We search for the thickness of a film with (11-20) faces that brings the mean nearest-neighbour distance of VMnC2 (P-6m2) to 1.906 Å. The tolerance is 0.002 Å. All runs use PET-OMat-S in UPET 0.3.1. The settings available for runs are 4, 5.4, 6.7 and 8 Å, and no others.

First run: at 8 Å, the value is 1.949 Å. The first run sat at the edge of the available settings. Its value came out too high. All remaining candidates lie on one side, and 6.7 Å is next. It yields 1.937 Å. The last change was in the right direction. It was too small, so 5.4 Å comes next. It yields 1.910 Å. The value moved toward the target but did not reach it. A run further on, at 4 Å, gives 1.906 Å. This falls within the tolerance of the target value, 1.906 Å. The search ends after four runs.